Task: find the biaxial strain in the (001) plane at which ZnS (zinc blende) has a density of 4.231 g/cm³ (tolerance 0.005 g/cm³). Calculations are run with PBEsol in SIESTA. The available settings are limited to -3, -2, -1 and 0 %.

A first run at 0 % gives 4.132 g/cm³. Result so far: too low. It is known that stretching a crystal usually lowers its density. Accordingly, −1 % was run next and gave 4.161 g/cm³.

The last two runs, joined by a straight line, put the target near −3.4 %. At −3 %, the nearest available setting, 4.232 g/cm³ is obtained. The value is within the tolerance, and the search was stopped here, after three runs.